## Search of films with (11-20) faces for a specified value of surface energy

This section describes a search among 16 films with (11-20) faces for one whose surface energy equals 2.00 J/m², within 0.07 J/m². Each candidate is calculated individually with r2SCAN in the unnamed code. Values of the mean nearest-neighbour distance from earlier calculations are available for each candidate and are shown in the table below.

```
candidate          crystal structure    film  mean nearest-neighbour distance (Å)
ZnInAsSe(11-20)                  R3m   4.2 Å                               2.4411
Cs4CdAsP(11-20)                  R3m   9.3 Å                               3.0658
Zn2Cd2HgS5(11-20)                R3m   8.0 Å                               2.3849
InBPN(11-20)                    P3m1   6.8 Å                               1.7470
WN(11-20)                    WC type   7.1 Å                               2.1296
VP(11-20)                  NiAs type  12.4 Å                               2.3359
LaY3O6(11-20)                   P3m1   5.6 Å                               2.1922
MgCdTe2(11-20)                  P3m1   6.9 Å                               2.7586
ScInN2(11-20)                   P3m1   5.3 Å                               2.0531
GaInP2(11-20)                   P3m1   4.0 Å                               2.3386
K4ZnP2(11-20)                   R-3m   8.5 Å                               2.7612
Al2Ga3SbP4(11-20)                R3m   7.9 Å                               2.3636
Zr2TaSiC4(11-20)                P3m1   5.1 Å                               2.0000
Co2NiSi6(11-20)                P-3m1   3.8 Å                               2.2674
CaCuP(11-20)                P6_3/mmc   6.0 Å                               2.4461
NiS(11-20)                       R3m  14.1 Å                               2.2058
```

For films with (11-20) faces, previous results indicate that the surface energy is mostly lower where the mean nearest-neighbour distance is larger. The next candidate is chosen on this basis. The first candidate is CaCuP(11-20), whose surface energy comes out as 1.28 J/m². The value lies below the target. The search therefore moves to WN(11-20), whose mean nearest-neighbour distance of 2.1296 Å is smaller, and obtains 1.96 J/m². This crystal meets the criterion, and no further candidates need to be examined.